The question here is which share of Ta replaced by Zr brings the density of TaC (rock salt) to 14.7 g/cm³, within 0.4 g/cm³. We answer it with PET-OMAD-S calculations in UPET. The possible settings are 0, 25, 50, 75 and 100 %. Runs at other values are not an option.

To begin with, a run at 50 % gives 10.5 g/cm³. That is too low, and a single run does not show which way to go, so the next run is at 0 %. It gives 14.6 g/cm³. So 0 % is the answer, giving 14.6 g/cm³ against a target of 14.7 g/cm³. It took two runs in all.